We want to find, among 9 crystals that contain oxygen, one with a maximum zone-centre phonon frequency without LO shift of 1085.8 cm⁻¹ give or take 10.0 cm⁻¹. Each candidate is calculated in turn using MACE with MACE-MPA-0.

For reference, the candidates and their mean nearest-neighbour distances from earlier calculations are:

```
candidate     structure  mean nearest-neighbour distance (Å)
RuSnPb2O6          Pmm2                               2.1345
EuTi2PbO6        P4/mmm                               2.1293
Cu2PbO2        I4_1/amd                               1.9808
SiO2              I-42d                               1.6251
CeSO       half-Heusler                               2.6357
LaScNiO4           I4mm                               1.9966
LiTaO2         P6_3/mmc                               2.1373
MgIn4P4O          P-43m                               2.3566
LiCuOs2O6           R32                               1.9241
```

In earlier results for crystals that contain oxygen, the maximum zone-centre phonon frequency without LO shift was mostly lower where the mean nearest-neighbour distance was larger. We use that to pick the next candidate.

For RuSnPb2O6, the first candidate, we get 688.4 cm⁻¹. We need to go up, so we try SiO2, whose mean nearest-neighbour distance of 1.6251 Å is smaller. The calculation gives 1092.2 cm⁻¹. The result lies within the tolerance, which makes this crystal the answer.